This search looked among 13 crystals of space group Pmm2 for one with a density of 10.72 g/cm³, within 0.30 g/cm³, calculating one candidate after another with PBEsol in GPAW.

For all candidates the mean atomic mass was known in advance:

| candidate | mean atomic mass (u) |
|---|---|
| In2Ni3Ag3Sb2 | 97.3 |
| Ti2AuPd | 99.8 |
| MgZnTeSe | 74.1 |
| Ti2AgPd | 77.5 |
| TaNbC2 | 74.5 |
| Cd4TeSe2S | 95.9 |
| Ti3VSi8 | 34.9 |
| InCuSeS | 72.3 |
| ZrTiSiGe | 60.0 |
| Ti2CuPd | 66.4 |
| HfW2GeO10 | 55.6 |
| Al4AsP3 | 34.5 |
| Ti2Nb2Si3Ge | 54.8 |

Previous results for crystals of space group Pmm2 indicated that the density mostly rose with the mean atomic mass, those with a higher mean atomic mass having a higher density. The search followed this.

1. The calculation for ZrTiSiGe, taken first, gave 5.97 g/cm³.
2. Too low, so the search moved to a higher mean atomic mass, choosing Ti2AuPd at 99.8 u. It gave 10.56 g/cm³.

This one fell within the tolerance and was taken as the result of the search for 10.72 g/cm³.